A crystal is sought among 11 crystals that contain yttrium whose effective electron mass lies within 0.060 mₑ of 1.978 mₑ. The candidates are calculated in turn with mBJ, run in VASP 6.6.1. The crystal structures were relaxed beforehand with PBE. The table below gives the minimum direct gap of every candidate, taken from earlier calculations.

| candidate | structure | minimum direct gap (eV) |
|---|---|---|
| YGaO3 | C2/m | 4.97 |
| YSc2InN4 | P4mm | 1.40 |
| Y2ScInN4 | R3m | 2.34 |
| Y2InN3 | P-3m1 | 2.80 |
| LuYAl2O6 | P-3m1 | 5.69 |
| YAlN2 | P3m1 | 3.56 |
| YScIn2N4 | Pmm2 | 2.38 |
| Y2C2N4O | C2/c | 4.55 |
| YGaInN3 | I4mm | 1.28 |
| YInBN3 | I4mm | 0.79 |
| Y3AlO6 | R3 | 6.16 |

The choice is guided by a trend seen in earlier results for crystals that contain yttrium: where the minimum direct gap is larger, the effective electron mass is mostly larger. First, Y2ScInN4 is calculated, with an effective electron mass of 0.495 mₑ. The last value is too low. Choosing a larger minimum direct gap leads to Y3AlO6, with a minimum direct gap of 6.16 eV, which gives 1.964 mₑ. Its result lies within the tolerance, so this is the crystal that was looked for.